Matching a target band gap among crystals that contain germanium

The aim is to find, among 11 crystals that contain germanium, one with a band gap of 3.1 eV, give or take 0.1 eV. Candidates are calculated one by one with G0W0@PBE in VASP. Structure relaxation was done separately, with PBEsol, ahead of the calculations reported here.

Each candidate's mean atomic mass is already available. Here they are.

```
candidate,mean atomic mass (u)
GeSnO4 (P2_1/c),42.56
GeSnO3 (Amm2),47.87
HfGe3O8 (P2/m),43.70
GeC (wurtzite),42.32
Ti4Ni4Si3Ge (P-43m),48.59
GeSnSeS3 (P1),61.08
GeO2 (I4_1/amd),34.88
SiGeSn2O8 (I-4),38.84
CsTlGe2Cl6 (P4/mmm),69.53
SiGe3O8 (C2/m),31.16
TiGeO4 (Pnc2),30.75
```

In earlier results for crystals that contain germanium, a smaller band gap mostly came with a higher mean atomic mass, so the mean atomic mass serves as a guide.

Candidate one is GeO2, and it gives 4.6 eV. Above target. Next is Ti4Ni4Si3Ge, chosen for its higher mean atomic mass (48.59 u), and it gives 1.1 eV. The last two results, taken on a straight line, suggest a mean atomic mass of roughly 40.76 u. Nearest to that among the rest is GeC (42.32 u), giving 3.1 eV. This crystal fits the target, and the search ends here.